## Locating the biaxial strain in the (001) plane at which SnSiO4 (Cmmm) attains a target mean nearest-neighbour distance

Using LAMMPS at the rigid-ion Morse level, we search for the biaxial strain in the (001) plane at which SnSiO4 (Cmmm) attains a mean nearest-neighbour distance of 1.8421 Å, to within 0.0009 Å. The settings considered here are limited to -1.5, -1, -0.5 and 0 %.

An initial run at −0.5 % yields 1.8366 Å. The result to date is too low. It is established that stretching a crystal usually moves its atoms apart, so the search continues with 0 %, for which a value of 1.8423 Å is obtained. The target is reproduced within the tolerance, and the search terminates at this point. Interpolating between the calculated points, the target of 1.8421 Å itself would be attained at about −0.018 %.